Matching a wanted minimum direct gap within crystals of three elements

The task is to find which of 11 crystals of three elements reaches a minimum direct gap of 0.983 eV ±0.030 eV. Candidates are run one by one with vdW-DF-cx in Quantum ESPRESSO. Relaxation was done separately, with PBE+D3(BJ). Each candidate's mean atomic mass is known in advance:

| candidate | structure | mean atomic mass (u) |
|---|---|---|
| WTeS | R3m | 114 |
| ZrNCl | R-3m | 47 |
| WMoSe4 | P-6m2 | 99 |
| Mo4SeS7 | Cm | 57 |
| MoSeS | P-3m1 | 69 |
| Hf3Se2S4 | P3m1 | 91 |
| AlB7N8 | Imm2 | 13 |
| Hf3Se2S4 | P-3m1 | 91 |
| WMoTe4 | P-6m2 | 132 |
| WSeS | P-3m1 | 98 |
| WSeS | R3m | 98 |

The choice uses a trend from earlier results for crystals of three elements: where the mean atomic mass is higher, the minimum direct gap is mostly smaller.

First candidate ZrNCl, result 2.103 eV. Too high. A higher mean atomic mass should help, so WMoTe4 (132 u) comes next and yields 0.987 eV. So this one matches 0.983 eV, and the search ends here.